Calculations with SevenNet-l3i5+D3(BJ), carried out in SevenNet for one candidate after another, are used to find which of 11 crystals that contain lutetium has a mean nearest-neighbour distance of 1.910 Å within 0.010 Å.

The table below lists the mean atomic mass of each candidate, which is already known.

| candidate | structure | mean atomic mass (u) |
|---|---|---|
| LuScAl2O6 | I-42m | 37 |
| LuYSc2O6 | R32 | 45 |
| LuScIn2O6 | I-42m | 55 |
| LuScAl2O6 | P-3m1 | 37 |
| LuScTaNbO8 | P2 | 52 |
| LuNbS6 | Pm | 58 |
| LaLuO3 | P3m1 | 72 |
| LaLuO3 | R-3c | 72 |
| Lu2O3 | P-3m1 | 80 |
| LuScO3 | R3m | 54 |
| LuAl3O6 | R-3 | 35 |

Within crystals that contain lutetium, earlier results show the mean nearest-neighbour distance mostly rising as the mean atomic mass does, so that a higher mean atomic mass points to a larger mean nearest-neighbour distance. This guides the selection.

We begin with LuScIn2O6, which gives 2.121 Å.

This is too high, so a crystal with a lower mean atomic mass comes next: LuAl3O6, with 35 u. It gives 1.907 Å.

This crystal is the one sought, and the search ends after two runs.